Calculations with optB88-vdW in VASP 6.6.1 are used to find the pressure at which Ag6AsPS6 (R3) has a band gap of 1.070 eV, within 0.006 eV. The crystal structures had been relaxed beforehand with r2SCAN. Calculations can be carried out at 0, 0.5, 1 and 1.5 GPa and at no other settings.

The search is started at 1 GPa, where 1.104 eV is obtained. The value lies above the target. To establish the direction, a further run is made at 0 GPa, which gives 1.185 eV. By linear estimate, the target should be reached at about 1.42 GPa. The next run is therefore made at 1.5 GPa, which gives 1.066 eV. The result at 1.5 GPa, 1.066 eV, is within the tolerance, so 1.5 GPa is taken as the answer.

The runs described above are collected in the following table in chronological order.

| pressure (GPa) | band gap (eV) |
|---|---|
| 1 | 1.104 |
| 0 | 1.185 |
| 1.5 | 1.066 |